This search looks for the share of Ge replaced by Pb at which FeGe (P6/mmm) has a quasiparticle mass enhancement of 3.51, within 0.10. Each run uses PBEsol+DMFT in w2dynamics 1.1.5 on the bands of Quantum ESPRESSO 7.5. Before these calculations, all structures had been relaxed with PBEsol. The calculations assume a paramagnet at 600 K. Runs are available only at 0, 33.3, 66.7 and 100 %.

At 33.3 %, the first run gives 2.59. This is below the target. A second run at 66.7 % is needed to see the trend. It gives 3.49. This is within the tolerance of the target, so the search stops.